The mean nearest-neighbour distance of crystals that contain vanadium and the search for a target value

Which of 17 crystals that contain vanadium has a mean nearest-neighbour distance of 1.9806 Å, within 0.0300 Å? To find out, the mean nearest-neighbour distance is calculated with PBEsol in VASP 6.6.1 for one candidate at a time.

The known values of the mean atomic mass for all candidates are collected in the table below.

```
candidate	mean atomic mass (u)
HfV3C4 (Pm-3m)	47.42
Ta2V2WC5 (R-3m)	70.77
V6FePd (Pm-3)	58.49
VW3Si8 (C2/m)	68.93
V6CdGe (Pm-3)	61.34
VGaSe2 (R-3m)	69.65
V2PSe (P-6m2)	52.96
VGe2B (R3m)	51.75
VGeO4 (P-42_1m)	31.26
KVSe2 (C2/c)	62.00
NbVAsP (Imm2)	62.44
MgVO3 (Cmcm)	24.65
VNi2Pt3SiGe2 (Pm)	102.99
Sr2VPO6 (P4/mmm)	35.32
VNi2Si (Pmc2_1)	49.10
CaTaVO6 (F-43m)	40.88
TaV3O8 (Cmmm)	38.48
```

To guide the choice, we rely on earlier results for crystals that contain vanadium: in these, a higher mean atomic mass is mostly found together with a larger mean nearest-neighbour distance.

Starting with Ta2V2WC5, we obtain a mean nearest-neighbour distance of 2.1409 Å. We are above the target, so a crystal with a lower mean atomic mass comes next. For V6FePd, with 58.49 u, the value is 2.3567 Å. For V6FePd the value has moved the wrong way, although the mean atomic mass suggested otherwise. This is a reminder that the mean atomic mass is only a rough guide, and the search continues. To bring the value down, the next candidate is VGeO4, with a lower mean atomic mass, namely 31.26 u. Its result is 1.9023 Å. A linear estimate based on the last two points places the target at a mean atomic mass of roughly 35.95 u. We therefore calculate Sr2VPO6, whose mean atomic mass of 35.32 u is closest, and obtain 1.9846 Å. This is close enough to the target of 1.9806 Å, so this is the crystal we set out to find.